On the strain along [001] under uniaxial stress needed for a given uniaxial stress in MgTiPtO4 (Imma)

Calculations with PBEsol in Quantum ESPRESSO 7.5 are used to find at which strain along [001] under uniaxial stress the uniaxial stress of MgTiPtO4 (Imma) comes to −0.990 GPa, within 0.200 GPa. Runs could be performed at -2, -1, +1 and +2 % and at no other settings.

A first calculation at −2 % gives −1.843 GPa. The value so far was too low. Since more stretching needs more tensile stress, the next run moved to −1 %, which gave −0.918 GPa. The result falls within the tolerance, which concluded the search.